### Si3Ge (P-4m2): finding the biaxial strain in the (001) plane that gives a target mean nearest-neighbour distance

The aim is to find the biaxial strain in the (001) plane at which the mean nearest-neighbour distance of Si3Ge (P-4m2) reaches 2.356 Å, within 0.002 Å. Calculations with PBE in VASP 6.6.1 are used to answer this. Runs can be performed at -4.5, -3, -1.5 and 0 %, and at no settings in between.

The search begins at -1.5 %, with a result of 2.371 Å.

At this point the result is too high. It is known that stretching a crystal usually moves its atoms apart. This points the search toward -4.5 %, where the value is 2.341 Å.

According to a straight line through the previous two runs, the target lies at about -3.0 %. At -3 %, the setting closest to this, the calculation gives 2.356 Å.

Since this falls within the tolerance, the search is finished.